At which biaxial strain in the (001) plane does the density of PdPtSi2 (Pmn2_1) reach 9.739 g/cm³, within 0.020 g/cm³? This is answered with r2SCAN calculations in VASP. Only the following settings can be run: 0, +1, +2 and +3 %.

Run 1 is at +1 %. It gives 9.834 g/cm³. The value so far is too high. Since stretching a crystal usually lowers its density, the next setting should lie on the side that corrects this, so the next run uses +2 %. It gives 9.733 g/cm³. This is within the tolerance, so the search stops here.